The task is to find, among 13 crystals that contain zinc, one with a minimum direct gap of 3.59 eV within 0.10 eV. Candidates are calculated one after another using WC in SIESTA.

For each candidate the formation energy is known from earlier work, and the values are shown below.

```
candidate    structure  formation energy (eV/atom)
ZnCdTeSe           R3m                       −0.43
Hf2ZnCdO6           R3                       −2.79
TiZn2PbO6           R3                       −1.91
ZnSiS3             R3c                       −0.65
K4ZnSb2         C222_1                       −0.44
TiZn2GeO6           R3                       −2.18
ScZn2Al3O8        R-3m                       −2.90
Mg2Zn2SeS3        P3m1                       −1.08
ZnHgSeS           P3m1                       −0.44
Zn4CdSnO6           R3                       −1.45
ZnS          NiAs type                       −0.55
Zn3Be2Se2S3        R3m                       −0.72
Zn2TeS             R3m                       −0.43
```

In earlier results for crystals that contain zinc, crystals with a higher formation energy have usually had a smaller minimum direct gap. The search makes use of this trend.

The first candidate is Zn2TeS, whose minimum direct gap comes out at 0.30 eV.

This is too low, so the next candidate should have a lower formation energy: ScZn2Al3O8, with −2.90 eV/atom. It gives 3.67 eV.

That matches the target of 3.59 eV within the tolerance, and the search is complete after two runs.